**Selecting from crystals of space group P4/mbm by density of states near the Fermi level**

Using Quantum ESPRESSO with PBE, we calculate the density of states near the Fermi level of one candidate at a time until one of the 12 crystals of space group P4/mbm comes within 0.020 states/eV per atom of 0.781 states/eV per atom.

Before starting, it helps to look at what is already known. The mean nearest-neighbour distance of each candidate has been calculated before and is given below.

```
candidate,mean nearest-neighbour distance (Å)
Sc2InNi2,2.65
La3Si2,2.91
Nb3B2,2.23
Mo3B2,2.20
V3B2,2.09
La2InCu2,2.88
La2InNi2,2.82
LiSc2Ga2,2.73
Hf2AlNi2,2.60
Sr2Pb3,3.28
Zr2CrB2,2.24
Hf2Ni2Sn,2.64
```

The search is guided by a trend seen in earlier results for crystals of space group P4/mbm, where a larger mean nearest-neighbour distance mostly goes with a higher density of states near the Fermi level.

The search starts at La3Si2, and the density of states near the Fermi level we obtain is 1.113 states/eV per atom. Since we are above the target, we move to a smaller mean nearest-neighbour distance. The candidate is Zr2CrB2 (2.24 Å), and it gives 0.741 states/eV per atom. Since we are below the target, we move to a larger mean nearest-neighbour distance. The candidate is Hf2AlNi2 (2.60 Å), and it gives 0.657 states/eV per atom. The result for Hf2AlNi2 moved away from the target, against the rule of thumb. So mean nearest-neighbour distance is not all that counts, and we carry on with the search. We fell short, so next comes La2InNi2, whose mean nearest-neighbour distance of 2.82 Å is larger. Its result is 0.697 states/eV per atom. To bring the result up, we pick a crystal with a larger mean nearest-neighbour distance, namely La2InCu2 at 2.88 Å. The calculation gives 0.767 states/eV per atom. This crystal meets the target of 0.781 states/eV per atom within the tolerance, so it is the one we were looking for. The search took five runs.